To find the biaxial strain in the (0001) plane at which AlAg (WC type) has a mean nearest-neighbour distance of 2.7610 Å (within 0.0010 Å), calculations were run with PBEsol using GPAW 26.7.0. Within this data set, results can only be looked up at -2, -1, 0, +1 and +2 %.

The search starts at 0 %, where the result is 2.7670 Å. The value is above the target, and a single run does not show the direction to take. A second run at +1 % gives 2.7608 Å.

Since this falls within the tolerance, the search is complete. For exactly 2.7610 Å, interpolation between the runs gives a setting of about +0.97 %.